**Finding the biaxial strain in the (001) plane at which AlGaS3 (Cc) reaches a given volume per atom**

Using PBEsol in VASP, we search for the biaxial strain in the (001) plane at which the volume per atom of AlGaS3 (Cc) lies within 0.1 Å³ of 21.0 Å³. Runs are available only at -1.5, -0.75, 0, +0.75 and +1.5 %, and no intermediate settings may be used.

Starting at 0 %, we find 21.3 Å³. So far the value is too high. Since stretching a crystal usually gives it more volume, the next setting should lie on the side that corrects this, and we therefore try −1.5 %, which gives 20.7 Å³. From a linear estimate through the last two runs, the target should lie near −0.75 %. The closest setting on offer is −0.75 %, which gives 21.0 Å³. The result lies within the tolerance, and the search for 21.0 Å³ is complete after three runs.

To close the exercise, the table below summarizes each run in the sequence in which it was made.

| strain (%) | volume per atom (Å³) |
|---|---|
| 0 | 21.3 |
| −1.5 | 20.7 |
| −0.75 | 21.0 |